We search 10 crystals of space group R-3 for a shear modulus of 24 GPa. The tolerance is 2 GPa. Candidates are calculated one after the other with SevenNet-0 in SevenNet 0.13.0.

The table lists the formation energy of each candidate, taken from earlier calculations.

<table>
<tr><th>candidate</th><th>formation energy (eV/atom)</th></tr>
<tr><td>Nb3RuO8</td><td>−2.05</td></tr>
<tr><td>NaAuC2N2</td><td>−0.11</td></tr>
<tr><td>La2SnPbO6</td><td>−2.41</td></tr>
<tr><td>La2TiPbO6</td><td>−2.85</td></tr>
<tr><td>La2ScAlO6</td><td>−3.44</td></tr>
<tr><td>Li16Sb2N8O</td><td>−0.60</td></tr>
<tr><td>La3LuO6</td><td>−3.55</td></tr>
<tr><td>YSc2AlO6</td><td>−3.33</td></tr>
<tr><td>CsAuC2N2</td><td>−0.18</td></tr>
<tr><td>CaAl2SnO6</td><td>−2.63</td></tr>
</table>

The choice follows a trend from earlier results for crystals of space group R-3: where the formation energy is higher, the shear modulus is mostly lower.

1. A first calculation, for YSc2AlO6, gives 76 GPa.
2. Too high, so a crystal with a higher formation energy is tried: CsAuC2N2, at −0.18 eV/atom, which gives 4 GPa.
3. Below the target, the search moves to a lower formation energy and takes Li16Sb2N8O (−0.60 eV/atom). This gives 53 GPa.

We report a negative result. Based on the data and the selection rule, the sought crystal should have a formation energy from −0.60 eV/atom to −0.18 eV/atom. The remaining candidates all lie outside this interval. CsAuC2N2 came closest, with 4 GPa.